We look for a crystal among 12 crystals of the NiAs type with a density of 12.082 g/cm³. A deviation of up to 0.400 g/cm³ is accepted. Each candidate is calculated separately with GPAW 26.7.0 at the LDA level.

Each candidate comes with a known mean atomic mass, shown here.

| candidate | mean atomic mass (u) |
|---|---|
| CoPd | 83 |
| AuSn | 158 |
| AlN | 20 |
| MgS | 28 |
| AlP | 29 |
| GaS | 51 |
| TaS | 107 |
| MoN | 55 |
| VN | 32 |
| AlRu | 64 |
| FeSb | 89 |
| AlAs | 51 |

For crystals of the NiAs type, earlier results link mean atomic mass and density. A higher mean atomic mass usually means a higher density. The choice follows that link. Candidate 1 is MoN. It gives 9.570 g/cm³. The result is below the target. The next candidate should have a higher mean atomic mass. We take CoPd, whose mean atomic mass is 83 u, and get 11.062 g/cm³. A straight line through the last two results puts the target at a mean atomic mass of about 102 u. Of the remaining candidates, TaS comes nearest (107 u). It gives 12.048 g/cm³. This crystal matches the target within the tolerance. The search is done.